The target is a density of 7.23 g/cm³ for WMo3Se8 (Pmm2), within 0.07 g/cm³, and the setting to be found is the share of Mo replaced by Zr. All runs use rev-vdW-DF2 in VASP 6.6.1. Runs are possible at 0, 33.3, 66.7 and 100 % and at no other setting.

A first run at 33.3 % gives 7.09 g/cm³. Since the result is too low and the direction is not known from a single run, we try 0 %. This gives 7.44 g/cm³. The search ends without a setting inside the tolerance. Settings 0 % and 33.3 % are neighbours, and their results bracket 7.23 g/cm³ without either falling within range. Of the two, 33.3 % comes closest with 7.09 g/cm³. Interpolating linearly between them puts the target at about 20 %.